The search here runs through 13 crystals of three elements, looking for an elastic constant C44 of 53.99 GPa within 5.00 GPa. Each candidate is calculated in turn with r2SCAN, using the unnamed code. Each candidate's volume per atom has been calculated before, and the values are listed below.

\begin{tabular}{lrr}
\hline
candidate & structure & volume per atom (Å³) \\
\hline
BaGeO3 & cubic perovskite & 12.0 \\
CaGeO3 & cubic perovskite & 10.4 \\
BaTiSe3 & cubic perovskite & 25.8 \\
Li2HfF6 & P-31m & 10.9 \\
LuIn3C3 & P6\_3/mmc & 16.0 \\
InAgO2 & R-3m & 14.8 \\
GaIn6As7 & R3 & 27.6 \\
TaMoN2 & P-6m2 & 10.4 \\
KLuTe2 & R-3m & 34.4 \\
LiTaO3 & cubic perovskite & 12.1 \\
SrTiO3 & R3m & 12.0 \\
Y2CuO4 & I4/mmm & 12.3 \\
KGdTe2 & R-3m & 36.3 \\
\hline
\end{tabular}

For crystals of three elements, earlier calculations suggest that the elastic constant C44 is mostly lower when the volume per atom is larger. The choice of candidates follows that trend.

1. The search starts with InAgO2, which gives 9.65 GPa.
2. To bring the value up, a crystal with a smaller volume per atom is chosen: CaGeO3, at 10.4 Å³. It gives 150.40 GPa.
3. By a linear estimate from the last two results, the target lies near a volume per atom of 13.4 Å³. The closest remaining candidate is Y2CuO4, at 12.3 Å³, which yields 30.95 GPa.
4. Since the value is below the target, Li2HfF6 follows, its volume per atom of 10.9 Å³ being smaller. It returns 53.24 GPa.

This is the crystal the search was looking for, found after four runs.